Searching crystals that contain carbon for a chosen longitudinal speed of sound

The aim was to find, among 11 crystals that contain carbon, one whose longitudinal speed of sound is 9.6 km/s to within 0.1 km/s, calculating candidates one after another with SevenNet-0 in SevenNet.

For each candidate the volume per atom is already known from earlier calculations:

```
candidate  structure  volume per atom (Å³)
Hf2PC            R3m                19.315
HfWC            P3m1                14.350
TiNbAlC        P-6m2                14.377
La2BC3          Amm2                17.502
Si5Sn2C        P-42m                20.068
ZrHf4W3C8         Cm                11.776
Ti4CN3          C2/m                 9.724
Ti4Ru2CN       P-3m1                12.857
HfV3CN3         P4mm                 9.810
ZrHfW2C4        C2/m                11.514
SnC2O6            C2                10.419
```

Earlier results for crystals that contain carbon show that those with a larger volume per atom mostly have a lower longitudinal speed of sound, which guides the choice among these candidates.

The search began with Ti4Ru2CN, with a result of 7.0 km/s. The result is under the target, so the next choice was Ti4CN3, with its smaller volume per atom of 9.724 Å³. It gives 9.6 km/s. The target, 9.6 km/s, is thus matched within the tolerance, and the search ends with this crystal after two runs.